The task is to find the biaxial strain in the (001) plane at which CaH2CClO3 (C2/m) has an in-plane stress of 2.241 GPa, to within 0.200 GPa. Each run uses PBE in VASP 6.6.1. Runs can only be done at -2, -1, +1 and +2 %. Nothing in between is available.

At +1 %, the first calculation yields 1.157 GPa. We know that more stretching needs more tensile stress. With the value so far too low, the next setting to try is +2 %. It gives 2.191 GPa. This lies within the tolerance, and the search ends.